This section concerns the share of N replaced by C needed for the Poisson's ratio of Ta2N (P-31m) to reach 0.2958, within a tolerance of 0.0010. I ran PET-MAD-S 1.6 calculations in UPET at successive settings. Calculations can be carried out only at the following settings: 0, 33.3, 66.7 and 100 %.

I started the search at 33.3 %, which gave 0.2857. With the result below the target and no direction yet known, I tried 66.7 % next, which gave 0.2846. The last step moved the wrong way, so I next tried 0 %, on the other side, which gave 0.2957. With this value inside the tolerance, I stopped the search after three runs in total.